We look for the biaxial strain in the (001) plane that brings the density of KI (CsCl type) to 3.206 g/cm³, with a tolerance of 0.010 g/cm³. The calculations use PBE as implemented in VASP. We can run calculations at 0, +1, +2 and +3 %, and at no other settings.

A first calculation at +3 % yields 3.182 g/cm³. So far the value is too low. Since stretching a crystal usually lowers its density, the next run moves to the side that this points to, with +1 %, and gives 3.301 g/cm³. Because the target sits between the values at +1 % and +3 %, we choose +2 % next and obtain 3.241 g/cm³. Settings +2 % and +3 % are neighbours, and the target of 3.206 g/cm³ lies between their results. Both are outside the tolerance, so the search ends here without success. Of the two, +3 % is closer, at 3.182 g/cm³. Joining the two results with a straight line suggests the target would be reached at about +2.6 %.